### Finding a crystal with a chosen mean nearest-neighbour distance among crystals that contain oxygen

Goal: a mean nearest-neighbour distance of 2.201 Å, within 0.020 Å, among 11 crystals that contain oxygen. Method: rigid-ion Morse in LAMMPS 22 Jul 2025, applied to one candidate after another.

The table gives the known mean atomic mass of each candidate:

\begin{tabular}{lr}
\hline
candidate & mean atomic mass (u) \\
\hline
ZrSiGeSnO8 (I-4m2) & 37 \\
Ba4TiSn3O12 (Im-3m) & 57 \\
ZrO2 (Pbcn) & 41 \\
TiSi3O8 (Immm) & 22 \\
CuScO2 (R-3m) & 35 \\
SrZrO3 (P6\_3/mmc) & 45 \\
Li2ZnGe2O6 (P2) & 29 \\
Sr3Ti2SnO9 (P-3m1) & 41 \\
Mg2SiSnO6 (R3) & 29 \\
ZrGe3O8 (Pm) & 36 \\
SnSiO4 (P2) & 35 \\
\hline
\end{tabular}

The trend holds within crystals that contain oxygen. Earlier results link a higher mean atomic mass to a larger mean nearest-neighbour distance in most cases. So the mean atomic mass guides the choice. The first candidate is Li2ZnGe2O6. Its mean nearest-neighbour distance comes out as 1.776 Å. Too low. The next choice is SrZrO3, whose mean atomic mass is higher, at 45 u. Its result is 2.213 Å. This is the crystal we wanted. No further candidates are needed.